Among 11 crystals that contain titanium, we look for a formation energy of −0.3123 eV/atom. Anything within 0.0500 eV/atom will do. The formation energy comes from PW91 calculations in Quantum ESPRESSO, done for one candidate after another. To guide the choice, we use the mean atomic mass. It is known for all candidates, as listed below.

| candidate | structure | mean atomic mass (u) |
|---|---|---|
| HfTiCN | P4/mmm | 63.09 |
| TiWGe | R3m | 101.45 |
| TiN | rock salt | 30.94 |
| HfTi2CN2 | P-3m1 | 52.37 |
| TiNbN2 | P-3m1 | 42.20 |
| Ti4C3N | Pm-3m | 30.19 |
| TiWC | R3m | 81.24 |
| TiVSi2 | Pmmm | 38.74 |
| TiNb2N3 | P-3m1 | 45.95 |
| TiIn | P4/mmm | 81.34 |
| TiNbSi2 | Pmmm | 49.24 |

Among crystals that contain titanium, a higher mean atomic mass mostly goes with a higher formation energy. This guides our choice. The first candidate is TiNbN2. Its formation energy comes out at −1.2663 eV/atom. With the result below the target, the search moved to TiWC, whose mean atomic mass is higher at 81.24 u, and obtained −0.4158 eV/atom. From a straight line through the last two results, we expect the target near a mean atomic mass of 85.99 u. Among those left, TiIn is nearest, with 81.34 u. There we get −0.1558 eV/atom. After three runs, the search stops here. The results so far and the search rule point to a mean atomic mass between 81.24 u and 81.34 u. None of the untried candidates has a value in that range. The closest result was that of TiWC, at −0.4158 eV/atom.